The surface energy of VO2 (rutile) as a function of thickness of a film with (100) faces

This section determines the thickness of a film with (100) faces at which the surface energy of VO2 (rutile) reaches 0.783 J/m², within 0.007 J/m². The answer is obtained from PBEsol calculations in VASP 6.6.1. The available runs are restricted to the settings 4.5, 6.8, 9.1 and 11.3 Å.

Starting at 11.3 Å, the calculation returns 0.708 J/m². Because the initial run was made at the extreme setting and its value was too low, the search could continue in one direction only. At 6.8 Å the value is 0.784 J/m². With this result the target of 0.783 J/m² is met within the tolerance, and the search ends.